At which biaxial strain in the (001) plane does the in-plane stress of NbH (I4/mmm) reach 1.7 GPa, within 0.3 GPa? Calculations with PBEsol in VASP can answer this. Runs were possible at a fixed set of settings only. These were -1.5, -0.75, +0.75 and +1.5 %.

The search begins at -1.5 %, with a result of -2.0 GPa. The search tries +0.75 % next and gets 1.9 GPa. The reason for this choice is simple. The value was too low, and more stretching needs more tensile stress. That is within the tolerance, and the search ends. To hit 1.7 GPa exactly, the setting would be roughly +0.635 %, judging by interpolation between the runs.